We wish to determine the share of In replaced by Al for which InP (zinc blende) has a shear modulus of 38.8 GPa, allowing a tolerance of 0.8 GPa. Each trial is a calculation with PBE, carried out in GPAW. The admissible settings for a run are 0, 25, 50, 75 and 100 %. No other values can be treated.

The first run, at 25 %, gives 34.9 GPa. Because the value is too low and its dependence on the setting is not yet known, a second run follows at 0 %. It gives 31.9 GPa. Drawing a straight line through the two most recent points, we expect the target at roughly 57 %. The closest setting we can use is 50 %. It gives 38.4 GPa. This value is close enough to 38.8 GPa, and the search is complete after three runs.